The mean nearest-neighbour distance of AlInSbN (P3m1) as a function of strain along [0001] under uniaxial stress

Using r2SCAN+SOC in the unnamed code, we search for the strain along [0001] under uniaxial stress at which AlInSbN (P3m1) has a mean nearest-neighbour distance of 2.150 Å, to within 0.001 Å. Calculations are available only at -2, -1, 0, +1 and +2 %.

At +1 %, the first calculation yields 2.160 Å. The value so far is too high. Since stretching a crystal usually moves its atoms apart, the next run used −1 %, which gave 2.153 Å. From the last two runs, a linear estimate puts the target at about −1.9 %. The closest available setting is −2 %, which gives 2.150 Å. With this, the search for 2.150 Å is complete after three runs.

All runs are collected in the table below, in the order of execution.

| strain (%) | mean nearest-neighbour distance (Å) |
|---|---|
| 1 | 2.160 |
| −1 | 2.153 |
| −2 | 2.150 |